Determination of the share of Br replaced by Cl at which BeBr2 (Ibam) attains a target density

The aim was to find the share of Br replaced by Cl for which the density of BeBr2 (Ibam) equals 3.24 g/cm³ to within 0.07 g/cm³. To this end, r2SCAN+D3(BJ) calculations were run with GPAW. The accessible settings are restricted to 0, 25, 50, 75 and 100 %, and no runs are possible at any other value.

A first calculation was made at 100 %, yielding 2.08 g/cm³. A value below the target was obtained in the first run, which used a setting at one end of the range. The search is therefore continued on the one remaining side, with 50 %. The result is 2.86 g/cm³. Drawing a straight line through the last two points yields about 26 % for the target. The next run was therefore performed at 25 %, giving 3.20 g/cm³. This lies within the tolerance, and the search is ended.